**Selection of a crystal by minimum direct gap from crystals of three elements**

This search looked for a minimum direct gap of 2.170 eV, within 0.200 eV, among 13 crystals of three elements. The minimum direct gap was computed candidate by candidate with PBE+D3 in VASP. The geometries came from an earlier relaxation with PBEsol. The candidates and their known mean atomic masses are listed below.

```
candidate  structure  mean atomic mass (u)
SiGe2Sn        I-42d                    73
MgZnO2          P3m1                    30
AgNO3            R3c                    34
SiGeO4          C2/m                    27
Zn2NCl        Pna2_1                    45
MgZn3O4         Amm2                    36
LiAlO2          R-3m                    16
Sr3PCl3        Pm-3m                    57
GaPO4         C222_1                    27
BaCaF4          R-3m                    42
AlInS3           R3c                    48
Si2PbC3         P3m1                    50
Zn3CdS4           Pm                    55
```

The choice of candidates followed a trend seen in earlier results for crystals of three elements: where the mean atomic mass was higher, the minimum direct gap was mostly smaller. Candidate 1, LiAlO2, gave a minimum direct gap of 6.595 eV. Since the value exceeded the target, AlInS3 was chosen for its higher mean atomic mass of 48 u. Its result was 1.803 eV. Linear estimate of the mean atomic mass at the target: about 46 u. Nearest remaining candidate: Zn2NCl (45 u). Result: 2.174 eV. This crystal met the target, so the search stopped here.